This search asks which pressure gives HfSn2Pb3O9 (P4/mmm) a lattice parameter c of 12.195 Å, to within 0.010 Å. Each step is a PBE calculation in SIESTA. Each candidate setting must come from this list: 0, 2.5, 5 and 10 GPa.

At 0 GPa, the calculation returns 12.431 Å. So far the result is too high, and physics points the way: pressure usually shortens the lattice parameters. The search therefore tries 5 GPa and obtains 12.305 Å. A straight line through the last two runs reaches the target at about 9.4 GPa. The nearest available setting is 10 GPa, and it gives 12.192 Å. This result lies close enough to the target of 12.195 Å, and the search ends after three runs.